Strain along [001] under uniaxial stress needed for a given density in CuBiTeO (P4/nmm)

We search for the strain along [001] under uniaxial stress that brings the density of CuBiTeO (P4/nmm) to 8.54 g/cm³. The tolerance is 0.01 g/cm³. All runs use PBE in VASP. The settings available for runs are -3, -1.5, 0, +1.5 and +3 %, and no others.

The search begins with a run at 0 %, which gives 8.61 g/cm³. The value so far is too high. We know that stretching a crystal usually lowers its density. This points to +3 % as the next setting. It gives 8.49 g/cm³. A linear estimate from the last two runs points to about +1.8 %. We run at +1.5 %, the closest setting available. The result is 8.55 g/cm³. This falls within the tolerance of the target value, 8.54 g/cm³. The search ends after three runs.